### Finding the strain along [100] under uniaxial stress that gives Ti4Si3Ge (P2/m) a chosen volume per atom

We asked at which strain along [100] under uniaxial stress the volume per atom of Ti4Si3Ge (P2/m) reaches 14.982 Å³, to within 0.020 Å³, and answered this with r2SCAN calculations in VASP. Only the settings 0, +1.5, +3 and +4.5 % are accessible in these calculations.

We started at +3 %, which gives 15.100 Å³. Our value is too high. We know that stretching a crystal usually gives it more volume, so the next setting to try is 0 %, and it yields 14.871 Å³. A straight line through the last two runs reaches the target at about +1.5 %. The nearest available setting is +1.5 %, which gives 14.987 Å³. This is within the tolerance, so the search is complete.